### Tuning the volume per atom of Ga2O3 (C2/m) by biaxial strain in the (010) plane

The aim of this series is to determine at which biaxial strain in the (010) plane the volume per atom of Ga2O3 (C2/m) reaches 10.291 Å³, within 0.020 Å³. Calculations with PBEsol in VASP 6.6.1 are used to answer this. The available settings are limited to -3, -2, -1 and 0 %, and calculations at intermediate values are not possible.

The initial run was made at 0 % and produced 10.579 Å³. The value obtained so far is too high. Since stretching a crystal usually gives it more volume, the next run was made at -2 %, which gives 10.290 Å³. The tolerance is met, and the search is accordingly closed.